Dependence of the density of CuO (P4_2/mmc) on share of Cu replaced by Ni

Calculations with r2SCAN+rVV10 in the unnamed plane-wave code are used to find the share of Cu replaced by Ni at which the density of CuO (P4_2/mmc) is 6.410 g/cm³, within 0.010 g/cm³. Only the settings 0, 25, 50, 75 and 100 % are accessible to the calculations.

Starting at 50 %, the calculation returns 6.354 g/cm³. This is below the target. To establish which way the value changes, a second run is made at 25 %, with the result 6.273 g/cm³. From a linear estimate based on the last two runs, the target lies at about 67 %. The next run is therefore made at 75 %, the nearest available setting, and gives 6.413 g/cm³. The target, 6.410 g/cm³, is thus reached within the tolerance after three runs.

A complete record of the runs described above, in the order in which they were made, is given in the following table.

| share replaced (%) | density (g/cm³) |
|---|---|
| 50 | 6.354 |
| 25 | 6.273 |
| 75 | 6.413 |